Data on WAsI (Pm): share of I replaced by Br and the resulting volume per atom

The volume per atom of WAsI (Pm) is to be brought to 23.55 Å³, within 0.10 Å³, by adjusting the share of I replaced by Br. Each setting is calculated with r2SCAN+D3(BJ) using VASP. Calculations are available only at the following settings: 0, 25, 50, 75 and 100 %.

The search begins at 100 %, which gives 21.20 Å³. The search proceeds to 50 % and obtains 22.28 Å³. This follows from the first run, made at the edge of the range, having returned too low a value, which left only one side to explore. The last step went the right way but not far enough, so the next run is at 25 %. It gives 22.70 Å³. The change was in the right direction but too small. Going on to 0 % gives 23.55 Å³. This value is acceptable, being within the tolerance, and the search concludes with four runs in all.